## Screening of crystals of space group Fm-3m that contain platinum for a target Debye temperature

Target: a Debye temperature of 237 K, within 3 K, among 8 crystals of space group Fm-3m that contain platinum. Each candidate is calculated separately with PBEsol in the unnamed plane-wave code.

Known mean atomic mass of the candidates:

\begin{tabular}{lr}
\hline
candidate & mean atomic mass (u) \\
\hline
FeNi6Pt & 75.39 \\
Pt7Sb & 185.92 \\
CuPt7 & 178.64 \\
AgPt7 & 184.18 \\
CoPt7 & 178.06 \\
AuPt7 & 195.32 \\
LiPt7 & 171.56 \\
Pt7Sn & 185.53 \\
\hline
\end{tabular}

Among crystals of space group Fm-3m that contain platinum, a higher mean atomic mass mostly goes with a lower Debye temperature, according to earlier results. The choice of the next candidate follows this trend.

Run 1: CoPt7, Debye temperature 288 K. Too high. Moving to a higher mean atomic mass, AuPt7 (195.32 u) is calculated next and gives 237 K. The target of 237 K is met by AuPt7, at 237 K. Total: two runs.